# A search among crystals of space group C2/m for a given shear modulus

A shear modulus of 82.4 GPa, within 3.0 GPa, is sought among 12 crystals of space group C2/m, calculating the candidates one by one with SevenNet-l3i5+D3(BJ) in SevenNet 0.13.0.

Earlier calculations give the volume per atom of each candidate, as listed in the table below.

| candidate | volume per atom (Å³) |
|---|---|
| NaLiAl2O4 | 8.8 |
| YSc4N5 | 11.9 |
| Zr2HfSe6 | 24.7 |
| LaTaPb2O6 | 15.5 |
| MgGeO3 | 10.3 |
| Ga3SeS2 | 22.6 |
| CaMgH4O4 | 9.3 |
| ZrSn3S8 | 22.2 |
| Y2SiGeO7 | 13.7 |
| MgCdCl4 | 23.5 |
| Na3Li3CdBr8 | 24.4 |
| ZrHf2S6 | 21.8 |

The choice is guided by earlier results for crystals of space group C2/m, in which the shear modulus is mostly lower where the volume per atom is larger.

First, Ga3SeS2 is calculated, giving 13.9 GPa. Since the result is too low, YSc4N5 is taken next, with its smaller volume per atom of 11.9 Å³. It gives 135.6 GPa. Drawn through the last two results, a straight line meets the target at a volume per atom of about 16.6 Å³. Nearest among those left is LaTaPb2O6, at 15.5 Å³. It yields 36.0 GPa. A straight line through the two latest results suggests a volume per atom near 13.8 Å³. The remaining crystal closest to it is Y2SiGeO7 (13.7 Å³), with a result of 49.1 GPa. The search ends here. Its guiding rule and the values found so far require a volume per atom between 11.9 Å³ and 13.7 Å³, a range that none of the untried candidates occupies. The closest value, 49.1 GPa, was found for Y2SiGeO7.